Which of 11 crystals that contain mercury has a band gap of 0.791 eV, within 0.050 eV? To answer this, the band gap is calculated with PBE in VASP for one candidate after another.

From earlier calculations, the formation energy is already known for each candidate. The values are as follows.

| candidate | structure | formation energy (eV/atom) |
|---|---|---|
| HgSiBiAs | R3m | 0.3123 |
| Zn3Cd2Hg3S8 | P3m1 | −0.4699 |
| Mg6HgTe7 | R3m | −0.7708 |
| ZnCdHg2Te4 | Pmm2 | −0.3022 |
| In2HgAs2Br2 | C2 | −0.3379 |
| Zn3HgTe2SeS | Cm | −0.4497 |
| Mg2HgSn2S5 | I4/mmm | −0.6930 |
| Cd3HgS4 | Cm | −0.5047 |
| Hg2Pb2SeS3 | R3m | −0.2287 |
| Mn5HgTe6 | P3m1 | −0.0790 |
| KScHg2F8 | Cm | −2.4286 |

Among crystals that contain mercury, a higher formation energy has mostly gone together with a smaller band gap in earlier results, and the search uses this to choose the next candidate. A first calculation for HgSiBiAs gives a band gap of 0.000 eV. The result is below the target. We therefore move to a crystal with a lower formation energy, namely Cd3HgS4 (−0.5047 eV/atom), which gives 0.621 eV. A straight line through the last two results puts the target at a formation energy of about −0.7284 eV/atom. Of the candidates left, Mg2HgSn2S5 comes nearest, at −0.6930 eV/atom, and it gives 0.000 eV. Against expectation, Mg2HgSn2S5 lies further from the target. The formation energy alone does not decide the outcome, so the search goes on. Since the value is too low, the next choice is Mg6HgTe7, with a lower formation energy of −0.7708 eV/atom. The result is 0.809 eV. This is the crystal the search was looking for.